**Which pressure gives Sr2ZrPbO6 (Fm-3m) the wanted band gap**

The target was a band gap of 2.976 eV for Sr2ZrPbO6 (Fm-3m), within 0.020 eV, reached by varying the pressure. The calculations used LDA in GPAW. Structure relaxation had been done earlier with r2SCAN. Runs were possible only at 0, 2.5, 5 and 7.5 GPa.

The first run, at 0 GPa, gave 2.644 eV. The search opened at an extreme setting. The value there was under the target, so the next run moved inward to 2.5 GPa, which yielded 2.816 eV. From a straight line through the last two points, the target lay at about 4.8 GPa. A run at the nearest available setting, 5 GPa, returned 2.980 eV. As this lay within the tolerance, the search stopped here, having used three runs.